The aim is to find the strain along [010] under uniaxial stress at which the density of Pb3O4 (Pbam) reaches 9.74 g/cm³, to within 0.01 g/cm³. The density is calculated with PBEsol in GPAW. Calculations are available only at the following settings: 0, +1.5, +3 and +4.5 %.

The search begins at 0 %, which gives 9.82 g/cm³. Because stretching a crystal usually lowers its density, a value that is too high points the search towards +3 %, where the result is 9.64 g/cm³. A linear estimate from the last two runs puts the target at about +1.3 %. The closest setting available is +1.5 %, and it gives 9.73 g/cm³. This value is acceptable, being within the tolerance, and the search concludes with three runs in all.